At which pressure does the lattice parameter c of BaAl4 (I4/mmm) reach 11.232 Å, within 0.020 Å? r2SCAN calculations in GPAW are used to find out. Runs are available only at 0, 2, 4 and 8 GPa.

At 4 GPa, the starting point, the result is 11.139 Å. The result so far is too low. Since pressure usually shortens the lattice parameters, the next run uses 2 GPa, which gives 11.222 Å. The search is complete after two runs, since this value is within the tolerance.